The question here is at which strain along [010] under uniaxial stress the uniaxial stress of GaIn3Sb2As2 (Pmm2) reaches −0.27 GPa, within 0.06 GPa. I answered it with PBEsol calculations in GPAW. We were limited to runs at -1, -0.5, +0.5 and +1 %.

The first calculation is at +1 %. The result is 0.69 GPa. So far the result is too high. Since more stretching needs more tensile stress, the next setting should be +0.5 %. The run with +0.5 % gives 0.34 GPa.

The last two runs define a straight line. This line reaches the target at roughly −0.37 %. The run at the nearest setting, −0.5 %, gives −0.29 GPa. The target of −0.27 GPa is met within the tolerance. The search took three runs.